The task is to determine the pressure that brings the lattice parameter a of CsKICl (P4/mmm) to 4.9249 Å within 0.0100 Å. All runs use PBEsol in GPAW. Calculations can be carried out for 0, 0.5, 1 and 2 GPa only, and at no other setting.

The first run, at 0 GPa, gives 5.1324 Å. Status: too high. Because pressure usually shortens the lattice parameters, the search moves to 0.5 GPa, which yields 5.0640 Å. Drawing a straight line through the last two points puts the target near 1.52 GPa. The run at 2 GPa, the closest available setting, gives 4.9181 Å. The target of 4.9249 Å is met within tolerance, and the search stops here.